A wanted effective electron mass among crystals that contain scandium: work so far

The question is which of 12 crystals that contain scandium has an effective electron mass of 0.70 mₑ, within 0.02 mₑ. I answer it by calculating the candidates one after another with PBE in Quantum ESPRESSO. Here are the known values of the minimum direct gap for the candidates, taken from earlier calculations.

<table>
<tr><th>candidate</th><th>structure</th><th>minimum direct gap (eV)</th></tr>
<tr><td>ScBiSeO2</td><td>I4mm</td><td>1.89</td></tr>
<tr><td>Y2ScAlN4</td><td>R3m</td><td>1.21</td></tr>
<tr><td>Sc2Si2O7</td><td>C2/m</td><td>4.49</td></tr>
<tr><td>Y2Sc2InN5</td><td>R3m</td><td>1.24</td></tr>
<tr><td>ScInN2</td><td>Pna2_1</td><td>2.15</td></tr>
<tr><td>Sc2Al3BN6</td><td>P3m1</td><td>2.24</td></tr>
<tr><td>YScAl2N4</td><td>Pm</td><td>2.61</td></tr>
<tr><td>Sc4In3N7</td><td>R3m</td><td>1.40</td></tr>
<tr><td>Sc2Al2InN5</td><td>R-3m</td><td>1.71</td></tr>
<tr><td>ScAlO3</td><td>Cm</td><td>4.16</td></tr>
<tr><td>Sc4Al2InN7</td><td>R3m</td><td>1.69</td></tr>
<tr><td>Sc2HfPbO6</td><td>P4/mmm</td><td>1.04</td></tr>
</table>

For crystals that contain scandium, the effective electron mass is mostly larger where the minimum direct gap is larger, according to earlier results. This guided my choice. Starting with Y2Sc2InN5, I get 0.36 mₑ for the effective electron mass. The value is too low. So the next pick is ScInN2, whose minimum direct gap is larger, at 2.15 eV. It gives 0.51 mₑ. Since the result is too low, I moved to YScAl2N4, whose minimum direct gap is larger at 2.61 eV. The result is 0.28 mₑ. The rule of thumb failed for YScAl2N4, whose result moved away from the target. The minimum direct gap alone does not settle it, so the search continues. Since the result is too low, I moved to ScAlO3, whose minimum direct gap is larger at 4.16 eV. The result is 0.69 mₑ. This is the crystal I was looking for, so the search ends after four runs.